# Tuning the mean nearest-neighbour distance of LaPd2Ge2 (I4/mmm) by strain along [001] under uniaxial stress

The question is which strain along [001] under uniaxial stress brings the mean nearest-neighbour distance of LaPd2Ge2 (I4/mmm) to 2.6762 Å, within 0.0020 Å. Each run uses r2SCAN in VASP 6.6.1. Runs can be made at -4.5, -3, -1.5 and 0 % and at no other settings.

A first calculation at 0 % yields 2.6888 Å. So far the result is too high, and stretching a crystal usually moves its atoms apart. The search therefore moves to -3 %: 2.6640 Å.

On a straight line through the last two points, the target lies at about -1.5 %. A run at the nearest setting, -1.5 %, gives 2.6760 Å. The result lies within tolerance, and the search is complete after three runs.

All runs, in the order made:

| strain (%) | mean nearest-neighbour distance (Å) |
|---|---|
| 0 | 2.6888 |
| -3 | 2.6640 |
| -1.5 | 2.6760 |